Target: minimum direct gap of Pb4Te2SeS (P2/m) equal to 0.402 eV within 0.020 eV, varying shear strain between [100] and [010]. Method PBE, code unnamed. The setting can only take the values 0, +1.8, +3.6 and +5.4 %.

The initial calculation at 0 % gives 0.614 eV.

Too high at the extreme setting means the remaining settings are all on one side. The next run uses +1.8 % and returns 0.550 eV.

The last two runs, joined by a straight line, reach the target at roughly +6.0 %. At +5.4 %, the nearest possible setting, the result is 0.359 eV.

Between +1.8 % and +5.4 % the value crosses the target, so +3.6 % comes next. It gives 0.458 eV.

Between +3.6 % and +5.4 % there is no other available setting, and the target, 0.402 eV, lies between their results without either one being within the tolerance. +5.4 % comes closest with 0.359 eV. Interpolating linearly gives roughly +4.6 % for the target.